Search among crystals of four elements by mean nearest-neighbour distance

Sought is the one among 13 crystals of four elements whose mean nearest-neighbour distance equals 2.134 Å within 0.020 Å. Each candidate is calculated in turn with PET-OMat-S+D3(BJ) using UPET.

The mean atomic mass, already known, is listed for each candidate below.

<table>
<tr><th>candidate</th><th>structure</th><th>mean atomic mass (u)</th></tr>
<tr><td>Zn4P2IBr</td><td>P3m1</td><td>66.3</td></tr>
<tr><td>MgZnCd3Te5</td><td>R3m</td><td>106.5</td></tr>
<tr><td>ZnInSiN3</td><td>Cc</td><td>41.7</td></tr>
<tr><td>Ga2In2SbP3</td><td>Cmm2</td><td>73.0</td></tr>
<tr><td>SrBiClO2</td><td>Cmcm</td><td>72.8</td></tr>
<tr><td>BaCaTi2O6</td><td>Fm-3m</td><td>36.9</td></tr>
<tr><td>LaAl2BiO6</td><td>P4_2/mcm</td><td>49.8</td></tr>
<tr><td>ZnHgTeSe</td><td>P3m1</td><td>118.1</td></tr>
<tr><td>AlGa2InS6</td><td>R3</td><td>47.4</td></tr>
<tr><td>AuAsP2Se7</td><td>C2</td><td>80.6</td></tr>
<tr><td>La2TaNbO8</td><td>C2</td><td>56.6</td></tr>
<tr><td>ScAlGaN3</td><td>P3m1</td><td>30.6</td></tr>
<tr><td>TiCo2MoSi2</td><td>Pmc2_1</td><td>53.0</td></tr>
</table>

Earlier results for crystals of four elements show that those with a higher mean atomic mass mostly also have a larger mean nearest-neighbour distance. This guides the choice of candidates.

1. Starting with TiCo2MoSi2, the calculation gives 2.342 Å.
2. With the value above the target, BaCaTi2O6 is tried next for its lower mean atomic mass of 36.9 u. The result is 2.133 Å.

With this crystal found, the search is complete after two runs.